Finding the biaxial strain in the (0001) plane that gives Y2Sc3In2N7 (R3m) a chosen volume per atom

Calculations with PBEsol in VASP 6.6.1 are used to find out at which biaxial strain in the (0001) plane the volume per atom of Y2Sc3In2N7 (R3m) equals 12.64 Å³, within 0.02 Å³. Only the following settings are available for runs: -1, -0.5, 0, +0.5 and +1 %.

At 0 %, the starting point, the result is 12.46 Å³. At this stage the value is too low. Physics helps with the next step: stretching a crystal usually gives it more volume. We therefore choose +0.5 %, which gives 12.55 Å³. If the value changes linearly, the target lies at about +1.00 %. So we take +1 %, the nearest setting, and find 12.64 Å³. This result is close enough to the target of 12.64 Å³, and we stop here after three runs.